Using PBE in PySCF, we calculate the minimum direct gap of 9 crystals that contain tin one by one until a value of 1.020 eV, within 0.030 eV, is found. The geometries entering these calculations had been relaxed with PBE+D3(BJ).

The table below gives the known mean atomic mass for every candidate.

| candidate | structure | mean atomic mass (u) |
|---|---|---|
| MoSnTeO8 | P3m1 | 43 |
| HfSn3SeS7 | P3m1 | 70 |
| ZrHfSn3Se5S5 | P3m1 | 79 |
| GeSn3SeS7 | P3m1 | 61 |
| PtSnS4 | P2/m | 74 |
| SnS2 | P6_3mc | 61 |
| HfSnSe3S | P3m1 | 94 |
| HfGeSn3Se5S5 | P3m1 | 77 |
| SnSeS | P6_3mc | 77 |

Earlier results for crystals that contain tin link a higher mean atomic mass to a smaller minimum direct gap in most cases, and the candidates are chosen accordingly.

The calculation begins with HfSn3SeS7 and yields 1.134 eV. To lower the result, we select PtSnS4, with a higher mean atomic mass of 74 u. Its value is 1.040 eV. With a result matching 1.020 eV, this crystal is the one sought, identified after two runs.